# Finding the thickness of a film with (001) faces that gives PdAs2 (C2/c) the wanted surface energy

Using LDA in VASP, we look for the thickness of a film with (001) faces at which PdAs2 (C2/c) has a surface energy of 1.34 J/m², give or take 0.01 J/m². The workflow supports runs at 5.3, 8, 10.6 and 13.3 Å and at no other settings.

We start at 8 Å, which gives 1.41 J/m². This is above the target, and one point is not enough to show which way to move. A second run at 13.3 Å gives 1.45 J/m². This went in the wrong direction, so we switch to 5.3 Å on the other side, which gives 1.34 J/m². With that, the result is within the tolerance and the search is done.